For MgSe (wurtzite), we look for the share of Se replaced by S giving a mean nearest-neighbour distance of 2.493 Å, accepting results within 0.005 Å. The calculations use PET-MAD-S 1.6 in UPET. No intermediate settings are available, as runs are limited to 0, 33.3, 50, 83.3 and 100 %.

The search begins with a run at 0 %. The result is 2.577 Å.

The first run used a setting at the end of the available range, and its result was too high. Only settings on one side therefore remain, and the next to try is 33.3 %, which gives 2.496 Å. This meets the target of 2.493 Å within the tolerance, which concludes the search.